In this exercise, the effective hole mass of 11 crystals that contain gallium is calculated one candidate at a time, using PBE in CP2K, until one comes within 0.02 mₑ of 0.59 mₑ.

The following table gives the minimum direct gap for each candidate, as found in earlier calculations.

| candidate | minimum direct gap (eV) |
|---|---|
| Ga3In2As2P3 (Cm) | 0.37 |
| Ga4InP5 (R3m) | 0.86 |
| Sc3GaN4 (R-3m) | 1.58 |
| VGaSb4S10 (Cm) | 0.75 |
| Al2GaInN4 (Cm) | 1.60 |
| AlGaBSb3 (C222_1) | 0.53 |
| GaIn4P5 (Imm2) | 0.47 |
| GaCuSiO4 (Cc) | 1.06 |
| AlGaIn2P4 (Cm) | 1.05 |
| Ga6Se7 (P2_1/m) | 0.75 |
| Sc2GaInN4 (P3m1) | 1.31 |

To guide the choice, we rely on earlier results for crystals that contain gallium: where the minimum direct gap is larger, the effective hole mass is mostly larger as well.

First, GaIn4P5 is calculated, giving an effective hole mass of 0.10 mₑ. Since the value is too low, we try VGaSb4S10, whose minimum direct gap is larger at 0.75 eV. The result is 0.58 mₑ. That matches the target of 0.59 mₑ within the tolerance, and the search is complete after two runs.